Target for KLiSe (P4/nmm): transverse speed of sound of 2.315 km/s, tolerance 0.030 km/s. The setting varied is share of Se replaced by S. Calculations use PET-OMAD-S in UPET. Only 0, 25, 50, 75 and 100 % are open for calculation.

At 50 % the result is 2.554 km/s. Result too high, direction unknown. At 25 %: 2.411 km/s.

Drawing a line through the last two results gives about 8 %. At 0 % the result is 2.298 km/s. The target is met within tolerance after three runs. No further runs.